# Adjusting the biaxial strain in the (0001) plane to obtain a target volume per atom for ZrHf2C2N (P3m1)

Calculations with PBE in VASP 6.6.1 were used to establish the biaxial strain in the (0001) plane at which ZrHf2C2N (P3m1) attained a volume per atom of 12.66 Å³, with a tolerance of 0.03 Å³. The grid of settings comprised -1.2, 0, +1.2 and +2.4 % only.

At 0 %, the initial calculation yielded 12.44 Å³. The value obtained so far was too low. Since stretching a crystal usually gives it more volume, the next run used +1.2 %, which gave 12.67 Å³.

This lay close enough to the target of 12.66 Å³, and the search stopped after two runs. The setting at which exactly 12.66 Å³ would be reached, interpolated between the runs, was about +1.15 %.